## Search for the pressure that gives AlP (zinc blende) the wanted minimum direct gap

Calculations with PBEsol (VASP) were used to establish which pressure brings the minimum direct gap of AlP (zinc blende) to 3.18 eV, with a tolerance of 0.01 eV. Only the settings 0, 0.5, 1 and 1.5 GPa were accessible in the calculations.

A value of 3.15 eV is obtained in the first run, at 0 GPa. At the outermost setting the value already fell short of the target, which leaves settings on one side only. Of these, 0.5 GPa is run next, with a result of 3.20 eV. For the neighbouring settings 0 GPa and 0.5 GPa, the results lie on either side of 3.18 eV, yet neither is close enough. The search therefore ends without a match. The nearest result, 3.20 eV, belongs to 0.5 GPa, and a linear estimate puts the target at about 0.30 GPa.